## Selecting from crystals of space group P-3m1 that contain lead by density

Among 9 crystals of space group P-3m1 that contain lead, we look for one with a density of 15.628 g/cm³, within 0.100 g/cm³. The density is calculated with PBEsol using VASP, for one candidate after another.

Each candidate's mean atomic mass is known in advance. The values are as follows.

```
candidate   mean atomic mass (u)
TlIr2Pb2                   200.6
HfAg2PbO4                   83.2
Pb3Te2S                    151.5
In6Au2Pb                   143.3
Ba3Nb2PbO9                  63.3
CdPb2Se3                   127.3
SrNb2Pb3O9                  69.3
Cs3Sn2PbI9                 132.4
SrSi2Pb2                   111.6
```

Since earlier results for crystals of space group P-3m1 that contain lead show that a higher mean atomic mass mostly goes with a higher density, we can use the mean atomic mass to guide the choice. For the first candidate, In6Au2Pb, the density is 9.228 g/cm³. That is too low, so the next candidate should have a higher mean atomic mass: TlIr2Pb2, at 200.6 u. It gives 15.578 g/cm³. This crystal therefore meets the target, and the search stops after two runs.